Goal: a volume per atom of 12.830 Å³ (within 0.030 Å³) for BaRuO3 (cubic perovskite), to be reached by adjusting the pressure. All runs used PET-OMat-S in UPET 0.3.1. We could run the calculations at 0, 2, 4, 6 and 8 GPa, and at no other settings.

A first calculation at 0 GPa gave 13.287 Å³.

So far the result was too high. It is known that pressure lowers the volume per atom. On that basis 2 GPa was chosen next. It gave 13.117 Å³.

A linear estimate placed the target at about 5.4 GPa. The run was made at 6 GPa instead, as the nearest possible setting, and gave 12.812 Å³.

The result lay within the tolerance, so the search stopped there.

The table below records every run, in the order in which it was carried out.

| pressure (GPa) | volume per atom (Å³) |
|---|---|
| 0 | 13.287 |
| 2 | 13.117 |
| 6 | 12.812 |